For ScAl2GaO6 (R3), we ask which biaxial strain in the (0001) plane gives a minimum optical phonon frequency of 175.73 cm⁻¹, with a tolerance of 0.70 cm⁻¹, and answer it with PBE runs in VASP. Runs can be performed at 0, +1.5, +3 and +4.5 %, but not at any intermediate setting.

At 0 %, the first result is 180.93 cm⁻¹. The first run used an end setting of the range and gave a value that is too high, so only settings on one side remain. We therefore continue with +3 %, which gives 174.18 cm⁻¹. The results at 0 % and +3 % bracket the target. At +1.5 %, between the two, we obtain 177.57 cm⁻¹. The search ends without a match. Results for +1.5 % and +3 %, two adjacent settings, enclose 175.73 cm⁻¹ but both miss the tolerance. We report +3 %, at 174.18 cm⁻¹, as the closest, and estimate from a straight line that the target would be reached at about +2.3 %.

All the runs described above appear in the following table, in the order in which they were made.

```
strain (%)  min. optical phonon at Γ (cm⁻¹)
0                                    180.93
3                                    174.18
1.5                                  177.57
```